The question was which of 12 crystals of space group Pnnm reaches a lattice parameter c of 3.52 Å within 0.04 Å, and we answered it by calculating one candidate at a time with LDA in Quantum ESPRESSO.

Below, each candidate is shown with its known mean atomic mass.

| candidate | mean atomic mass (u) |
|---|---|
| NiAs2 | 69.51 |
| CoTe2 | 104.71 |
| FeB4 | 19.82 |
| FeS2 | 39.99 |
| RuSe2 | 86.34 |
| RuTe2 | 118.76 |
| CoSe2 | 72.29 |
| FeTe2 | 103.68 |
| RuP2 | 54.34 |
| WMoN2 | 76.95 |
| OsP2 | 84.06 |
| RuAs2 | 83.64 |

The choice is guided by earlier results for crystals of space group Pnnm, in which a higher mean atomic mass mostly came with a larger lattice parameter c.

Starting with FeB4, we obtain 2.97 Å.

The result is under the target, so the next choice was RuP2, with its higher mean atomic mass of 54.34 u. It gives 2.85 Å.

The result for RuP2 moved away from the target, against the rule of thumb, so the mean atomic mass is clearly not all that counts. We continued the search nonetheless. Since the result is too low, we chose FeTe2, whose mean atomic mass is higher at 103.68 u, and obtained 3.82 Å.

Joining the last two results by a straight line suggests a mean atomic mass of roughly 88.42 u. The closest remaining candidate is RuSe2, at 86.34 u, which yields 3.72 Å.

The value is above the target, and the next candidate therefore has a lower mean atomic mass. For CoSe2, with 72.29 u, the result is 3.55 Å.

This lies within the tolerance around the target of 3.52 Å, so this crystal is the one sought, found after five runs.